For ZrHfMo4O16 (C2/m) we are looking for the strain along [100] under uniaxial stress that gives a band gap of 2.823 eV, with a tolerance of 0.002 eV. The calculations use PBEsol in VASP. Keep in mind that runs are possible only at 0, +1, +2 and +3 %, and at no other setting.

The first run is at 0 %, and it gives 2.818 eV. Starting at the edge of the available settings gave a value below what we want. Nothing lies past that edge, so the search can only continue inward, with +2 %. That run gives 2.864 eV. With the target between the results at 0 % and +2 %, the natural next step is +1 %, which gives 2.824 eV. That is within the tolerance, and the search stops after three runs. For the record, an interpolation between runs puts exactly 2.823 eV at roughly +0.83 %.